Finding the pressure that gives ZrO2 (P4_2/nmc) a chosen volume per atom

For ZrO2 (P4_2/nmc), we want to find the pressure at which the volume per atom comes to 11.035 Å³, within 0.050 Å³. We answer this with calculations using r2SCAN in VASP. We cannot choose any setting we like here. The only ones we can run are 0, 5, 10, 15 and 20 GPa.

The search starts at 0 GPa, where the result is 11.308 Å³. The value so far is too high. We know that pressure lowers the volume per atom, so the next setting should lie on the side this points to. We try 10 GPa, which gives 10.782 Å³. If we draw a straight line through the last two results, it meets the target at roughly 5.2 GPa. We take the closest available setting, 5 GPa, and get 11.024 Å³. That result lies within the tolerance, and we can stop here. The search took three runs.